At which strain along [110] under uniaxial stress does the phonon-limited electron mobility at 300 K of ZnS (zinc blende) come to 465.5 cm²/(V s), within 0.7 cm²/(V s)? The search answers this with PBEsol calculations in Quantum ESPRESSO. Mobilities combine HSE06 bands (VASP) with GGA electron–phonon couplings (Quantum ESPRESSO). Calculations are available only at -1, 0, +1 and +2 %.

The starting point is 0 %. There the value is 459.5 cm²/(V s).

This is below the target. A second point is needed to see the trend. At -1 % the value is 465.3 cm²/(V s). The tolerance is met. The search took two runs in total.